Searching crystals of space group Pm-3m for a target effective electron mass

We look for a crystal with an effective electron mass of 0.389 mₑ, give or take 0.009 mₑ, among 10 crystals of space group Pm-3m. The effective electron mass is computed for one candidate after another, with PBEsol in CP2K.

We already have the band gap for all candidates from earlier calculations. Here they are:

```
candidate  band gap (eV)
Sr3AsBr3           1.331
CsK3H4             2.365
Sr3SnTe4           0.644
Ca4SO3             2.765
Mg3PCl3            2.204
Ca4S3O             2.205
Mg3NCl3            2.217
Sr3PCl3            1.440
K4ICl3             4.449
RbAg3Cl4           0.907
```

Among crystals of space group Pm-3m, a larger band gap has mostly gone with a larger effective electron mass in earlier results. We use that to guide the choice. Our first calculation is for RbAg3Cl4 and gives 0.277 mₑ. That is too low, so a crystal with a larger band gap is next: Mg3PCl3, whose band gap is 2.204 eV. It gives 0.340 mₑ. From a straight line through the last two results, the target lies at a band gap of about 3.213 eV. The best match left is Ca4SO3, with 2.765 eV, and it gives 0.460 mₑ. Drawing a straight line through the last two points, the target should sit at a band gap near 2.433 eV. The closest remaining candidate is CsK3H4 at 2.365 eV, which gives 0.535 mₑ. The result for CsK3H4 moved away from the target, against the rule of thumb, so the band gap is clearly not all that counts. We carry on with the search. Being too high, this points towards a smaller band gap. The candidate Ca4S3O, with a band gap of 2.205 eV, gives 0.393 mₑ. This crystal meets the requirement, which finishes the search after five runs.